The search covers 16 crystals of space group I-4, looking for a band gap of 1.58 eV within 0.10 eV. I calculated the band gap for one candidate at a time, with PBEsol in FLEUR. The structures were not relaxed with the same method. That step had been done with r2SCAN beforehand.

For each candidate, the mean atomic mass is already known, as listed below.

| candidate | mean atomic mass (u) |
|---|---|
| ZnCu2GeS4 | 49.17 |
| Ga2CdSe4 | 81.11 |
| In4SeC2S | 74.29 |
| Si2Ge4SnPb | 84.07 |
| Al4SeC2S | 30.37 |
| CdCuAgGeTe4 | 108.36 |
| Tl2CuAgTe4 | 136.32 |
| Zn2GePbP4 | 66.81 |
| InTlTeS4 | 82.15 |
| ScAlCuAgS4 | 46.45 |
| MgHgSn2As4 | 95.25 |
| CaZrTiPbO6 | 48.24 |
| In2CuAgTe4 | 113.93 |
| MgZnGaAgS4 | 49.44 |
| CdAgAuSiS4 | 71.70 |
| Ca2SiGeN4 | 29.61 |

For crystals of space group I-4, earlier results suggest a trend: the mean atomic mass and the band gap tend to move in opposite directions, so those with a higher mean atomic mass mostly have a smaller band gap. This guides which one to pick.

I started with Si2Ge4SnPb, which gives 0.00 eV. Since the value falls short, the next candidate is ScAlCuAgS4, whose mean atomic mass of 46.45 u is lower. The result is 1.53 eV. This crystal is the answer, since its result is within the tolerance of the target.